Dependence of the density of BaSrHfSnO6 (F-43m) on strain along [110] under uniaxial stress

Using PBEsol in VASP 6.6.1, we search for the strain along [110] under uniaxial stress at which BaSrHfSnO6 (F-43m) has a density of 7.43 g/cm³, to within 0.01 g/cm³. Calculations are available only at -0.75, 0, +0.75 and +1.5 %.

The first run, at 0 %, gives 7.41 g/cm³. The value so far is too low. Since stretching a crystal usually lowers its density, the next run used -0.75 %, which gave 7.44 g/cm³. This value falls within the tolerance, and no further runs are needed.